**Setting the transverse strain of TiSi2 (Cmcm) through adjustment of the strain along [010] under uniaxial stress**

The question addressed here is which strain along [010] under uniaxial stress gives TiSi2 (Cmcm) a transverse strain of 0.110 %, to within 0.030 %. Runs are carried out with PET-OMat-S in UPET 0.3.1. The set of permitted settings is limited to -1.5, -0.75, +0.75 and +1.5 %, and any run must use one of these.

The search begins at +0.75 %, where the value is -0.159 %. The value so far is too low. Since a crystal that is stretched in one direction usually shrinks across it, the next setting lies on the side this indicates, and -1.5 % gives 0.255 %. On a linear estimate from the two most recent runs, the target lies near -0.71 %. A run at -0.75 %, the nearest available setting, gives 0.117 %. The target is reached to within tolerance, and the search ends.